I searched 14 crystals of space group Cm for one with a formation energy of -0.733 eV/atom, allowing 0.040 eV/atom either way. The formation energy of each candidate came from a separate PBE+D3(BJ) calculation in VASP 6.6.1. Previous calculations provide the volume per atom of all candidates, as follows:

\begin{tabular}{lr}
\hline
candidate & volume per atom (Å³) \\
\hline
Sb4SeS5 & 24.063 \\
Y2Bi2Te3Se3 & 30.407 \\
NbCrS4 & 16.858 \\
HfPt2TeS5 & 20.644 \\
Sb4AsTe4Br & 30.285 \\
In3Sb3SeS8 & 23.232 \\
Bi2Sb2Te2Se3S & 28.726 \\
BiSb3Te5S & 30.473 \\
Al2GaInTeSe3 & 27.096 \\
ZrTaSnS6 & 21.200 \\
W2MoS6 & 17.305 \\
As2P5Cl3 & 22.067 \\
GeSnSb4Te8 & 31.001 \\
W4Se5S3 & 18.958 \\
\hline
\end{tabular}

Among crystals of space group Cm, a larger volume per atom has mostly gone with a higher formation energy in earlier results. I used that to guide the choice.

1. The search begins with BiSb3Te5S. Its formation energy is -0.120 eV/atom.
2. The value is too high. Going to a smaller volume per atom leads to As2P5Cl3 at 22.067 Å³, which gives -0.095 eV/atom.
3. The rule of thumb did not hold for As2P5Cl3, whose value moved away from the target. The volume per atom is only part of the picture, and the search goes on. Since the value is too high, a crystal with a smaller volume per atom is chosen next. This is NbCrS4, with 16.858 Å³, and it gives -0.956 eV/atom.
4. From a linear estimate based on the last two results, a volume per atom of about 18.207 Å³ is needed. Among the remaining crystals W4Se5S3, at 18.958 Å³, is nearest to that. It gives -0.699 eV/atom.

That is close enough to -0.733 eV/atom, so the search stops with this crystal.